For GaN (zinc blende), find the share of N replaced by P at which the density comes to 6.232 g/cm³ within 0.100 g/cm³. Each run is a calculation with PET-MAD-S 1.6+D3(BJ) in UPET. Results can be obtained for 0, 25, 62.5, 75 and 100 %, and for no other settings.

A first calculation at 62.5 % yields 4.770 g/cm³.

That is too low, and one run alone does not show which way to go, so a second run is made at 25 %. It gives 5.517 g/cm³.

Further in the same direction, at 0 %, the result is 6.169 g/cm³.

This is within the tolerance, so the search ends here.